The ionisation energy of sheets that contain molybdenum: selection of a crystal with the wanted value

Among 10 sheets that contain molybdenum, one with an ionisation energy of 4.7 eV within 0.2 eV is searched for. Each candidate is calculated in turn with PBE0@PBE using GPAW. The crystal structures were relaxed with PBE+D3(BJ) before these calculations. From previous calculations, the band gap is available for each candidate. These values are given below.

| candidate | form | band gap (eV) |
|---|---|---|
| MoTeS | 2 layers | 2.1 |
| ZrMo2O8 | single layer | 5.8 |
| MoSe2 | 4 layers | 2.0 |
| WMoSe4 | 2 layers | 2.3 |
| MoS2 | 3 layers | 2.2 |
| WMoS4 | single layer | 3.0 |
| CdMoTeO6 | single layer | 5.5 |
| MoTeSe | 4 layers | 1.5 |
| WMoTe4 | single layer | 2.3 |
| Mo2Se3S | 2 layers | 2.2 |

In choosing among the candidates, use is made of the observation that, for sheets that contain molybdenum, a larger band gap mostly goes with a higher ionisation energy.

For MoTeS, the first candidate, the ionisation energy comes out as 5.5 eV. This is too high, so a crystal with a smaller band gap is taken next: MoTeSe, with 1.5 eV. It gives 4.6 eV. The search ends with MoTeSe, whose value of 4.6 eV meets the target of 4.7 eV after two runs.